The task here is to find the biaxial strain in the (001) plane that brings the minimum direct gap of ZrI4 (C2/c) to 1.548 eV, with a tolerance of 0.006 eV. The answer comes from calculations with PBEsol using GPAW 26.7.0. Before these calculations, the structures had been relaxed with another method, PBE+D3(BJ). Calculations are available only at the following settings: -2.25, -1.5, -0.75 and 0 %.

Our starting point is 0 %, which gives 1.665 eV.

Since the first run already sat at one end of the range of settings and its value was too high, the remaining candidates all lie on one side of it. Of these, -0.75 % comes next, and it gives 1.610 eV.

A straight line through the last two runs reaches the target at about -1.60 %. The nearest available setting is -1.5 %, which gives 1.577 eV.

From a straight line through the two most recent results, the target lies at about -2.16 %. So the next run is at -2.25 %, the nearest available setting. It gives 1.544 eV.

This lies close enough to the target, and we stop here.